# The density of Pb4SeS3 (R-3m) as a function of biaxial strain in the (0001) plane

In this example, runs with PBEsol in VASP 6.6.1 are made at different settings of biaxial strain in the (0001) plane until the density of Pb4SeS3 (R-3m) lies within 0.010 g/cm³ of 7.915 g/cm³. The admissible settings are -3, -2, -1 and 0 %, and no values between them are computed.

At −1 %, the starting point, the result is 7.982 g/cm³.
The current value is too high, and stretching a crystal usually lowers its density. Accordingly, 0 % is chosen next. It gives 7.908 g/cm³.
Since this value is within the tolerance, no further run is needed. In total, the search took two runs.
Interpolation between the calculated points puts exactly 7.915 g/cm³ near −0.09 %.